## Search among crystals of space group P6_3/mmc for a target Young's modulus

This search looked for a Young's modulus of 143.9 GPa, within 8.0 GPa, among 10 crystals of space group P6_3/mmc. The Young's modulus was computed candidate by candidate with SevenNet-l3i5 in SevenNet.

The table below records the mean nearest-neighbour distance of each candidate, taken from earlier calculations.

| candidate | mean nearest-neighbour distance (Å) |
|---|---|
| GaBiO3 | 2.038 |
| LiNi2Si | 2.351 |
| KCuAs | 2.760 |
| MgNi2Si | 2.417 |
| Ti3AlN2 | 2.212 |
| Ti3InN2 | 2.245 |
| Ti3GaN2 | 2.204 |
| AlInSe3 | 2.587 |
| Ta3Al3C5 | 2.090 |
| Ge | 2.491 |

The choice of candidates followed a trend seen in earlier results for crystals of space group P6_3/mmc: where the mean nearest-neighbour distance was larger, the Young's modulus was mostly lower.

Candidate 1, Ge, gave a Young's modulus of 67.6 GPa.

The result lay below the target. The next candidate, Ti3AlN2, had a smaller mean nearest-neighbour distance (2.212 Å) and gave 250.9 GPa.

A straight line through the last two results put the target at a mean nearest-neighbour distance of about 2.375 Å. Of the remaining candidates, LiNi2Si came nearest (2.351 Å) and gave 140.5 GPa.

The match was found here, after three runs.